Candidates are calculated one after another until one has a formation energy of -0.276 eV/atom, within 0.020 eV/atom. The pool holds 12 crystals that contain selenium. The method is PBE in VASP. For each candidate, the mean atomic mass is known in advance:

```
candidate     structure  mean atomic mass (u)
Cd3HgSe2S2           Cm                    95
Ge2SnSe3           C2/m                    83
Zn3CdTe2Se2        Cmm2                    90
Hg5Se3S2          I-4m2                   130
Pb4Te2SeS          Pmm2                   149
Ge3SeS5              C2                    51
Zn2Cd2HgSeS4         Cm                    76
BiAsSe4              Cm                   100
Hg5TeSe4          I-4m2                   145
MgZn3Se4           Pmm2                    67
HgPb2Te2Se        P-3m1                   158
Mg2Zn3Te4Se         R3m                    83
```

This search draws on earlier results for crystals that contain selenium. In those, the formation energy was mostly higher when the mean atomic mass was higher. The next candidate is chosen accordingly. First, Pb4Te2SeS is calculated. It gives -0.458 eV/atom. The result falls short. Next comes HgPb2Te2Se, with a higher mean atomic mass of 158 u. The calculation gives -0.296 eV/atom. This is the crystal sought. The search stops after two runs.